## Finding the pressure at which ZrHfO4 (Pc) reaches a target change in volume per atom

Target: a change in volume per atom of -5.9 % (tolerance 0.2 %) for ZrHfO4 (Pc), to be reached by adjusting the pressure. Method PBE, code CP2K. The choice of setting is restricted to 2.5, 5, 7.5 and 10 GPa.

Starting at 7.5 GPa gives -4.5 %. The value is too high, and a single point gives no direction. A second run at 10 GPa gives -6.0 %. That meets the target of -5.9 %. Search complete.